Screening crystals that contain nickel for a target maximum atomic spin moment

The task is to find a crystal with a maximum atomic spin moment of 1.934 μB among 11 crystals that contain nickel. A result within 0.100 μB counts. We run PBE in FLEUR, one candidate at a time.

Before we start, here is the density of states near the Fermi level of each candidate, taken from earlier calculations.

| candidate | structure | DOS within 0.2 eV of the Fermi level (states/eV per atom) |
|---|---|---|
| CaNi3C | Pm-3m | 1.0 |
| GdNi2Ge2 | I4/mmm | 0.7 |
| Ni7Au | P4/mmm | 1.7 |
| CoNiPd2 | Pmm2 | 1.1 |
| MnInNiSn | F-43m | 0.5 |
| ZnFeNiAu | Pmm2 | 0.9 |
| MnNi2Ge | Heusler | 0.7 |
| Mn2FeNi | P4/mmm | 0.9 |
| Fe2Ni3Pt3 | Cmmm | 0.8 |
| FeNi3B2 | Fmm2 | 0.8 |
| FeNi3 | Pmmn | 0.9 |

Among crystals that contain nickel, a higher density of states near the Fermi level mostly goes with a smaller maximum atomic spin moment. This guides our choice.

1. First up: MnNi2Ge. We get a maximum atomic spin moment of 3.365 μB.
2. Since the value exceeds the target, the next candidate should have a higher density of states near the Fermi level. This is ZnFeNiAu, at 0.9 states/eV per atom, which yields 2.817 μB.
3. A linear estimate gives a density of states near the Fermi level of about 1.2 states/eV per atom. We choose CoNiPd2, whose density of states near the Fermi level of 1.1 states/eV per atom is the closest remaining. The calculation gives 2.029 μB.

This crystal meets the target, 1.934 μB, and we stop after three runs.